## Finding the biaxial strain in the (001) plane that gives Ge5Pb (P2_1) a chosen mean nearest-neighbour distance

The question here is at which biaxial strain in the (001) plane the mean nearest-neighbour distance of Ge5Pb (P2_1) reaches 2.5230 Å, within 0.0010 Å. We answer it with PBEsol calculations in Quantum ESPRESSO. Keep in mind that runs are possible only at -2, -1, 0, +1 and +2 %, and at no other setting.

A first run at 0 % gives 2.5362 Å. Here the physics tells us where to go: stretching a crystal usually moves its atoms apart. Our value is too high, so we step to -1 % and get 2.5292 Å.

Putting a straight line through the last two results puts the target at roughly -1.9 %. The closest setting is -2 %, and there we get 2.5228 Å. Close enough, so no further runs are needed.